Here, PBEsol calculations in VASP locate the share of Pt replaced by Pd that gives AgAu2Pt3 (Amm2) a volume per atom of 15.84 Å³ to within 0.01 Å³. Only the settings 0, 33.3, 66.7 and 100 % are available for this search.

The first run, at 33.3 %, gives 15.80 Å³.

The result lies below the target. A second run at 100 % shows the direction and gives 15.68 Å³.

By a linear estimate from the last two runs, the target lies at about 11 %. At the nearest setting, 0 %, the result is 15.86 Å³.

Between the neighbouring settings 0 % and 33.3 % the result passes 15.84 Å³, yet neither setting reaches the tolerance. The search reports 0 % as the closest, with 15.86 Å³, and estimates from a straight line that the target lies at about 11 %.

The runs above are summarized in the next table, in the order in which they took place.

| share replaced (%) | volume per atom (Å³) |
|---|---|
| 33.3 | 15.80 |
| 100 | 15.68 |
| 0 | 15.86 |